Calculations at the PBEsol level in VASP were used to locate the biaxial strain in the (001) plane at which SrTe (rock salt) attains a band gap of 1.50 eV, to within 0.01 eV. Runs can be carried out only at -0.8, 0, +0.8 and +1.6 %, with no intermediate settings.

At 0 %, the initial run returns 1.55 eV. This exceeds the target, so a second run at +0.8 % was needed to see which way to proceed, and it gives 1.58 eV. The linear estimate based on the last two runs is about -1.33 %, and the closest setting that can be used, -0.8 %, gives 1.50 eV. This value is within the tolerance, so the search ends after three runs.

The following table gathers the complete set of runs from the preceding discussion, ordered as they were made.

```
strain (%),band gap (eV)
0,1.55
0.8,1.58
-0.8,1.50
```